## A survey of crystals of three elements in search of a wanted mean nearest-neighbour distance

To find a crystal among 14 crystals of three elements whose mean nearest-neighbour distance is 2.08 Å, within 0.04 Å, we run PBE+D3 calculations in CP2K 2026.2 for one candidate at a time. The candidates and their known mean atomic mass are these:

| candidate | structure | mean atomic mass (u) |
|---|---|---|
| Zn3HgSe4 | P3m1 | 89.08 |
| CuAsBr4 | C2/m | 76.35 |
| Ca2HN | P-3m1 | 23.79 |
| GaIn3O6 | R3 | 51.02 |
| BaAu2Se2 | I4/mmm | 137.84 |
| Ag2CO3 | P2_1/m | 45.96 |
| InCuTe2 | I-42d | 108.39 |
| Al3GaSb4 | I-42m | 79.71 |
| LuPO4 | I4_1/amd | 44.99 |
| Zn2TeSe | P3m1 | 84.33 |
| InCuSe2 | I-42d | 84.08 |
| GePb3C2 | Cm | 119.71 |
| In2BSb3 | Imm2 | 100.95 |
| AlGaBi2 | P3m1 | 128.67 |

Earlier results for crystals of three elements show that those with a higher mean atomic mass mostly have a larger mean nearest-neighbour distance. This guides the choice of the next candidate.

The search opens with InCuSe2, whose mean nearest-neighbour distance is 2.47 Å.

The result is too high. Following the rule of thumb, we pick GaIn3O6, which has a lower mean atomic mass of 51.02 u, and obtain 2.07 Å.

The result for GaIn3O6, 2.07 Å, is within the tolerance, so the search ends here after two runs.